## Selecting from films that contain copper by surface energy

This section describes a search among 11 films that contain copper for a surface energy of 1.196 J/m², within a tolerance of 0.030 J/m². Each candidate was calculated in turn with EAM as implemented in LAMMPS 22 Jul 2025. Earlier calculations give the mean nearest-neighbour distance of every candidate. These values are collected in the table below.

| candidate | crystal structure | film | mean nearest-neighbour distance (Å) |
|---|---|---|---|
| AlCu(100) | C2/m | 8.6 Å | 2.56 |
| CoCu(11-20) | R-3m | 6.2 Å | 2.48 |
| Zr2Cu(001) | I4/mmm | 5.5 Å | 2.78 |
| Al3Cu(010) | R-3m | 7.0 Å | 2.59 |
| FeCu3(110) | P4/mmm | 7.2 Å | 2.52 |
| AlCu3(111) | Cu3Au type | 6.4 Å | 2.55 |
| CuAu2(0001) | P-3m1 | 13.2 Å | 2.68 |
| Fe2CoCu(110) | Pmmm | 8.3 Å | 2.49 |
| TiCu(001) | P4/nmm | 5.9 Å | 2.59 |
| Al3CuAg(11-20) | P3m1 | 4.3 Å | 2.61 |
| Cu4Au(10-11) | R-3m | 4.6 Å | 2.49 |

The choice is guided by earlier results for films that contain copper: those with a larger mean nearest-neighbour distance mostly have a lower surface energy.

The first candidate is AlCu3(111), whose surface energy comes out as 1.398 J/m². The value lies above the target. A crystal with a larger mean nearest-neighbour distance is therefore next: Al3CuAg(11-20), whose mean nearest-neighbour distance is 2.61 Å. It gives 0.998 J/m². This is too low, so the next candidate should have a smaller mean nearest-neighbour distance. We chose Al3Cu(010), with a mean nearest-neighbour distance of 2.59 Å, which gives 1.177 J/m². With this result, the crystal is identified after three runs.